We want the electron affinity of CaSe (rock salt) to come to 2.29 eV, within 0.01 eV, and ask which thickness of a film with (001) faces achieves this. The answer comes from BLYP calculations in VASP 6.6.1. The atomic positions and cell shapes come from an earlier relaxation with PBE. Only the settings 8.9, 11.9, 14.9 and 17.9 Å are open to calculation, and no values in between can be tried.

At 17.9 Å, the starting point, the result is 2.33 eV. An extreme setting was used first, and it produced a value above what we want. The search can only go one way from there. The next run, with 14.9 Å, gives 2.31 eV.

Since we are closer but not yet there, the next run goes further, to 8.9 Å. It gives 2.20 eV. Since 8.9 Å and 14.9 Å bracket the target, the next run is at 11.9 Å, between the two. The result is 2.29 eV. This result lies within the tolerance, which completes the search.

Here are all the runs from this section, arranged in the order in which they were performed.

```
thickness (Å)  electron affinity (eV)
17.9                             2.33
14.9                             2.31
8.9                              2.20
11.9                             2.29
```